## Search for a given density among crystals that contain silicon

This entry seeks, among 11 crystals that contain silicon, one with a density of 6.754 g/cm³, within 0.100 g/cm³. The density is calculated for one candidate at a time with SevenNet-l3i5 in SevenNet.

Each candidate's mean atomic mass, known beforehand, is given in the following table.

```
candidate,mean atomic mass (u)
ZrHf2SiO8 (P-4m2),50.4
FeSi (CsCl type),42.0
Si2PbN4 (Cc),45.6
HfSi3Ge2Sn2O16 (Pmm2),37.6
VCo2NiSi2 (P2_1/m),47.3
CoSi2 (fluorite),38.4
Ce2FeRuSi2 (P-4m2),82.2
HfTiV2Si8 (Amm2),46.1
W4Si7Ge (Imm2),83.7
Ti3Co3Si2Ge (P-62m),49.9
GdNiRuSi2 (I-4m2),74.6
```

In earlier results for crystals that contain silicon, crystals whose mean atomic mass is higher mostly had a higher density. The search follows this rule within the family.

HfTiV2Si8 comes first. Its density is 5.339 g/cm³. With the result too low, GdNiRuSi2 is chosen for its higher mean atomic mass of 74.6 u. It returns 7.683 g/cm³. Too high a value calls for a lower mean atomic mass. The candidate ZrHf2SiO8, with 50.4 u, is calculated next and gives 7.721 g/cm³. ZrHf2SiO8 does not follow the rule of thumb: its result lies further from the target. The mean atomic mass is only part of the picture. Since the result exceeds the target, VCo2NiSi2 follows, its mean atomic mass being lower at 47.3 u. The result is 6.806 g/cm³. This is the crystal the search was looking for, found after four runs.